Finding the isotropic strain that gives Re (hcp) a wanted pressure

For Re (hcp), we look for the isotropic strain that brings the pressure to 44 GPa, within 4 GPa. Each setting is calculated with PBEsol, using the unnamed code. Only the following settings can be run: -3, -2.5, -2, -1.5, -1, -0.5, +0.5, +1, +1.5, +2, +2.5 and +3 %.

The first run, at −2.5 %, gives 35 GPa.

So far the result is too low. From physics we know that compressing the lattice raises the pressure. Following that, the next run is at −3 %, which gives 44 GPa.

The result falls within the tolerance. No further runs are needed.